The target is a mean nearest-neighbour distance of 2.747 Å ± 0.001 Å for PtIrWMo (Pmm2). The strain along [001] under uniaxial stress is varied and each setting is evaluated with MACE-MPA-0 in MACE. Calculations are available only at the following settings: -2, -1, 0, +1 and +2 %.

At 0 %, the initial calculation yields 2.740 Å. Too low. To determine the trend, a second run is made at -2 %, yielding 2.752 Å. A linear fit to the two most recent results places the target near -1.2 %. At -1 %, the nearest setting available, the result is 2.747 Å. This meets the target of 2.747 Å within tolerance, and the search stops.